### Searching over the biaxial strain in the (0001) plane for a chosen minimum direct gap of Y2O3 (P-3m1)

Here the goal is a minimum direct gap of 4.535 eV for Y2O3 (P-3m1), within 0.005 eV, and the setting to vary is biaxial strain in the (0001) plane. All runs use PBEsol in VASP 6.6.1. Keep in mind that calculations could only be done for 0, +0.8, +1.6 and +2.4 %.

At +2.4 %, the first calculation comes out at 4.429 eV. With the first run at the end of the range already too low, the search could only move one way. Running +1.6 % gave 4.506 eV. Right direction, not far enough. Going further to +0.8 % gives 4.516 eV. That moved the right way but not far enough, so the next run is at 0 %, further on. It gives 4.532 eV. That is within tolerance of the target, so the search stops here.